The density of ZnHgSe2 (P3m1) as the biaxial strain in the (0001) plane is varied

We want to know the biaxial strain in the (0001) plane for which the density of ZnHgSe2 (P3m1) comes to 6.66 g/cm³ within 0.01 g/cm³. Calculations with PET-MAD-S 1.6, carried out in UPET 0.3.1, will tell us. You are limited to the settings -1, 0, +1 and +2 %, and no runs can be made at values in between.

A first run at 0 % gives a value of 6.74 g/cm³. Our current result is too high, and we know that stretching a crystal usually lowers its density. This tells us which side of the range to search, and the next run, with +1 %, gives 6.66 g/cm³. That is close enough to the target of 6.66 g/cm³, and the search stops after two runs.